The task is to find the pressure at which TiSi2O6 (C222) has a lattice parameter c of 5.798 Å, to within 0.002 Å. The lattice parameter c is calculated with rev-vdW-DF2 in CP2K 2026.2. We are restricted to runs at 0, 2, 4 and 6 GPa.

At 6 GPa, the first calculation gives 5.788 Å.

The value so far is too low. Since pressure usually shortens the lattice parameters, the next setting to try is 4 GPa, which gives 5.797 Å.

This is within the tolerance of the target, so the search ends here.